### SiGe (C2/c): adjusting pressure to reach a given change in volume per atom

Using GPAW 26.7.0 at the PBEsol level, we searched for the pressure giving SiGe (C2/c) a change in volume per atom of -1.72 %, within 0.08 %. We can carry out calculations at 0.5, 1, 1.5 and 2 GPa, and at no other settings.

We started at 2 GPa, which gives -2.30 %. The opening run used the end setting and fell short. Only one side of the range is left to try, so the next run uses 1.5 GPa, giving -1.75 %. That meets the tolerance, and the search finishes after two runs.